The goal is a mean nearest-neighbour distance of 2.6977 Å for CuAg (P4/mmm), within 0.0008 Å, by adjusting the strain along [100] under uniaxial stress. The runs below were done with r2SCAN in GPAW 26.7.0. Runs can be set up at -2, -1, 0, +1 and +2 %, but not at any setting other than these.

At -2 % the result is 2.7138 Å. The first run used a setting at one end of the range, and its value came out too high. That leaves only the settings on one side, so the next run uses -1 %. It gives 2.7079 Å.

The linear estimate from the last two runs is about +0.7 %. The nearest setting I can use is +1 %, and it gives 2.7002 Å. From a straight line through the two most recent results, the target should be at about +1.6 %. The run at +2 %, as close as possible to that, gives 2.6980 Å. That is within tolerance of the target, so the search stops here.